Calculations with PBEsol in VASP are used to find out which share of S replaced by Se brings the lattice parameter a of Nb3SnS8 (single layer) to 7.0383 Å, to within 0.0100 Å. Only a fixed set of settings is available for the runs, namely 0, 25, 62.5, 75 and 100 %.

A first run is made at 75 %, and it gives 7.2201 Å.

The result lies above the target, but with only one run it is not clear which way to move. A second run at 25 % gives 7.1016 Å.

The last step went the right way but not far enough, so the next run goes further, to 0 %. This gives 7.0352 Å.

The result is within the tolerance, so the search is complete after three runs.

Interpolation between the runs gives about 1.2 % as the setting for exactly 7.0383 Å.